**Finding the share of Se replaced by S at which ZnSe (zinc blende) attains a target density**

The question here is at which share of Se replaced by S the density of ZnSe (zinc blende) reaches 5.12 g/cm³, within 0.06 g/cm³. I answered it with PBEsol calculations in VASP. Only a fixed set of settings could be run, namely 0, 25, 50, 75 and 100 %.

The starting point was 75 %, where the value came out as 4.53 g/cm³. The result lay below the target, and with only one run the direction was unclear. A run at 100 % gave 4.21 g/cm³.

A linear estimate from the last two results puts the target near 29 %. I used the closest available setting, 25 %, which gave 5.10 g/cm³. Since this value lies within the tolerance, no further runs were needed, and the search took three runs in total.

The runs described above are listed below in the order in which I carried them out.

| share replaced (%) | density (g/cm³) |
|---|---|
| 75 | 4.53 |
| 100 | 4.21 |
| 25 | 5.10 |